The aim here is to find the biaxial strain in the (001) plane at which NiSi2 (fluorite) has a Fermi velocity of 6.512 ×10⁵ m/s, give or take 0.006 ×10⁵ m/s, using calculations with PBEsol in GPAW. Any answer has to come from a short list, since runs are available at -1, 0, +1 and +2 % and nowhere in between.

Starting at 0 %, we obtain 6.610 ×10⁵ m/s. Too high, then. Since one result says nothing about the direction of change, a further run follows at +1 %, producing 6.614 ×10⁵ m/s. That moved away from the target, so we turn round and try -1 % on the other side, which gives 6.511 ×10⁵ m/s. The result is within the tolerance, so the search finishes after three runs. If we interpolate between the runs, the setting for exactly 6.512 ×10⁵ m/s is about -0.99 %.